Searching crystals that contain aluminium for a wanted mean nearest-neighbour distance

Of 15 crystals that contain aluminium, I want the one whose mean nearest-neighbour distance is 2.367 Å, within 0.030 Å. Calculations with PET-MAD-S 1.6 in UPET 0.3.1 are done for one candidate at a time. Here is the mean atomic mass of each candidate, known beforehand.

```
candidate,structure,mean atomic mass (u)
Al2Cu,Immm,39.17
Lu4AlGaIn4N10,Pm,69.80
GaAlN2,P4/mmm,31.18
K2Al2Sb2O7,P-3m1,37.51
AlIrMo6,P-4m2,99.36
Al6PN5,P3m1,21.91
AlGa3As3P,R3m,61.49
AlGa2SbP2,P3m1,58.36
Al5CuW2,P4/mmm,70.77
Sc3AlN,Pm-3m,35.17
Al2In2As3P,Pm,67.42
Al5GaN6,P3m1,24.06
AlGa5P2N4,P3m1,41.13
Al3SbAs2,Imm2,58.76
Al3In3Sb2AsP3,P1,69.73
```

The choice is guided by earlier results for crystals that contain aluminium. In these, crystals with a higher mean atomic mass mostly also have a larger mean nearest-neighbour distance.

1. The calculation for Al6PN5, the first candidate, gives 1.922 Å.
2. Too low, so I pick AlGa2SbP2, whose mean atomic mass is higher at 58.36 u. Its result is 2.408 Å.
3. Above target. The next choice is Al2Cu, with a lower mean atomic mass of 39.17 u, giving 2.657 Å.
4. The result for Al2Cu moved away from the target, against the rule of thumb, so mean atomic mass is not all that matters. The search continues. Since the value is too high, a lower mean atomic mass is needed. Al5GaN6 has 24.06 u and gives 1.897 Å.
5. A linear estimate from the last two results gives a mean atomic mass of about 33.40 u. The closest remaining candidate is Sc3AlN (35.17 u). Its result is 2.385 Å.

The search is complete after five runs, since this crystal is the one that was looked for.